# Tuning the mean nearest-neighbour distance of SiGe5N8 (Pm) by biaxial strain in the (001) plane

The question is at which biaxial strain in the (001) plane the mean nearest-neighbour distance of SiGe5N8 (Pm) comes to 1.838 Å to within 0.001 Å. It is answered by calculations with PBE in CP2K 2026.2. The protocol allows calculations at 0, +1, +2 and +3 % and at no intermediate or further settings.

Run 1, at +1 %, gives 1.832 Å. The current result is too low. It is known that stretching a crystal usually moves its atoms apart, so the search moves to +3 %, where the value is 1.843 Å. Drawing a straight line through the two latest results puts the target near +2.1 %, so the next run is at +2 %. It gives 1.839 Å. With this result inside the tolerance, the search is concluded.